# Finding a crystal with a set band gap among crystals that contain tin

The aim is to find, among 10 crystals that contain tin, a crystal with a band gap of 1.0 eV, to within 0.1 eV. Each candidate is calculated in turn with WC in SIESTA 5.4.2. Before these calculations, all structures were relaxed with PBE.

The mean atomic mass is already known for each candidate, as listed below.

```
candidate             mean atomic mass (u)
MnGeSn (P4/nmm)                      82.09
Hg2Sn2Te3Se (P4/mmm)                137.55
Si2SnO6 (C2/c)                       30.10
ZnSnO3 (R-3)                         46.42
BaCaSn2O6 (P4/mmm)                   51.08
Si4SnC5 (R3m)                        29.11
SiSnC2 (P-4m2)                       42.70
PtSn4 (Ccce)                        133.98
GeSn3O8 (Immm)                       46.40
Si2GeSnO8 (P2/m)                     31.29
```

Among crystals that contain tin, a higher mean atomic mass has mostly gone with a smaller band gap in earlier results. This guides which candidate I try next.

Starting with PtSn4, I obtain 0.0 eV. The result is below the target. Next is BaCaSn2O6, whose mean atomic mass is lower at 51.08 u. It gives 0.5 eV. Too low. I pick Si4SnC5, with a lower mean atomic mass of 29.11 u, and get 1.0 eV. It matches the target of 1.0 eV, and I stop after three runs.